Finding a crystal with a chosen shear modulus among crystals of space group Pmmm

Among 10 crystals of space group Pmmm, we search for one with a shear modulus of 82.8 GPa within 2.0 GPa, calculating each candidate separately with SevenNet-l3i5 in SevenNet.

The table below lists the volume per atom of every candidate, taken from earlier calculations.

\begin{tabular}{lr}
\hline
candidate & volume per atom (Å³) \\
\hline
TiAl4CoNi2 & 12.845 \\
BaSrHfTiO6 & 13.612 \\
Al8Co6CuPt & 12.227 \\
TiCoNiIr & 12.786 \\
HfRu2W & 16.347 \\
HfTi2WO8 & 11.685 \\
HfTi2TaO8 & 11.656 \\
Sc2ZrAs2S2 & 21.573 \\
Pd2Pt2SiGe & 16.373 \\
Al4CoNi2Rh & 12.519 \\
\hline
\end{tabular}

The next candidate was chosen using a trend from earlier results for crystals of space group Pmmm: a larger volume per atom mostly goes with a lower shear modulus.

The first calculation, for Al8Co6CuPt, gives 60.4 GPa. Since the value is too low, the next candidate is HfTi2TaO8, with a smaller volume per atom of 11.656 Å³. Its result is 85.5 GPa. Since the value is too high, the next candidate is HfTi2WO8, with a larger volume per atom of 11.685 Å³. Its result is 82.0 GPa. This crystal is therefore the one the search was looking for.